Which biaxial strain in the (001) plane puts the strain normal to the plane of AlNi6Pd (P4/mmm) at -1.0 %, within 0.2 %? Calculations with PBEsol in Quantum ESPRESSO settle it. Runs are only available at -1.6, -0.8, +0.8 and +1.6 %.

First run at -1.6 %, result 2.0 %. The value is too high, and since a crystal that is stretched in a plane usually gets thinner across it, the next run uses -0.8 %. It gives 1.0 %. A straight line through the last two runs reaches the target at about +0.80 %. The nearest available setting is +0.8 %, which gives -1.0 %. This is within the tolerance, and the search is done.